Among 15 crystals that contain mercury, we look for one with a volume per atom of 12.69 Å³ within 0.80 Å³, calculating the volume per atom with PBEsol in the unnamed code for one candidate at a time.

The table below lists the known mean atomic mass of every candidate.

| candidate | mean atomic mass (u) |
|---|---|
| Zn3HgTe3S (Pmm2) | 101.4 |
| Mn2CdHgS4 (P3m1) | 68.9 |
| Al3Hg (P-6m2) | 70.4 |
| Hg4TeSe3 (P3m1) | 145.9 |
| Hg5Te2Se2S (R3m) | 144.8 |
| Zn3CdHg2O6 (Cm) | 67.1 |
| Cu2HgSiSeS3 (Cm) | 66.4 |
| Mg3Zn2HgO6 (C2) | 41.7 |
| HgPbTeS (P4/mmm) | 141.9 |
| MgZnHgTe3 (Cm) | 112.2 |
| Hg3SeS2 (Cm) | 124.1 |
| Mg2Cd2HgTe5 (R3m) | 111.2 |
| Na4Zn3HgAs4 (I-42m) | 65.7 |
| Cd4Hg2Se5S (P3m1) | 106.5 |
| Cd2HgS3 (P3m1) | 86.9 |

The choice follows a trend from earlier results for crystals that contain mercury: where the mean atomic mass is higher, the volume per atom is mostly larger as well.

The search starts at Cu2HgSiSeS3, whose volume per atom is 19.53 Å³.

We continue with Mg3Zn2HgO6, whose mean atomic mass is lower at 41.7 u, because the last result is too high. This yields 12.61 Å³.

The result matches the target within the tolerance, which identifies this crystal as the one sought.